We asked at which biaxial strain in the (001) plane the mean nearest-neighbour distance of AlGa2As2P (Imm2) reaches 2.406 Å, to within 0.001 Å, and answered this with GFN1-xTB calculations in tblite 0.8.0. Only the settings -1, -0.5, 0, +0.5 and +1 % are accessible in these calculations.

The search begins at 0 %, with a result of 2.414 Å.

At this point the value is too high. It is known that stretching a crystal usually moves its atoms apart. Following this, we chose −1 %, which gives 2.406 Å. This is within the tolerance, so the search is complete.